Using UPET with PET-OMAD-S, we search for the pressure that brings the lattice parameter a of Al6Cu2Ir (P2/m) to 4.9074 Å within 0.0090 Å. Calculations are available only at 0, 4, 8, 12 and 16 GPa.

We begin at 8 GPa and obtain 4.9456 Å.

The value is too high. Since pressure usually shortens the lattice parameters, the next setting is 12 GPa, which gives 4.9050 Å.

With this result within tolerance, the search for 4.9074 Å ends.